We look for the biaxial strain in the (001) plane at which CuPd (CsCl type) has a strain normal to the plane of -1.77 %. A deviation of up to 0.40 % is accepted. The calculations use MEAM in LAMMPS 22 Jul 2025. The available settings are limited to -2, -1, +1 and +2 %.

A first calculation at +2 % yields -3.36 %. The current value is too low. From physics, a crystal that is stretched in a plane usually gets thinner across it. The search therefore moves to +1 %. This run gives -1.76 %. This is within the tolerance of the target. The search stops here.